This entry finds the biaxial strain in the (0001) plane at which the maximum atomic spin moment of YRu3SiSn (P-6m2) reaches 0.189 μB, within 0.005 μB. Calculations with PBE in GPAW supply each value. Only the settings 0, +1.2, +2.4 and +3.6 % are available for this search.

A first run at 0 % returns 0.209 μB.
The first result, from a setting at the end of the range, lies above the target. The remaining settings all lie on one side, and the search picks +2.4 % from them. This run returns 0.191 μB.
The value falls within the tolerance of the target, which ends the search.